For ZrW2 (cubic Laves), the biaxial strain in the (001) plane is sought at which the volume per atom comes to 18.96 Å³, with a tolerance of 0.02 Å³. Each run uses PBE as implemented in VASP. The available runs are restricted to the settings 0, +0.75, +1.5 and +2.25 %.

A first calculation at 0 % gives 18.71 Å³.

As the current value is too low and stretching a crystal usually gives it more volume, the search moves to +1.5 %. The result there is 18.97 Å³. This meets the target within the tolerance, and the search is concluded.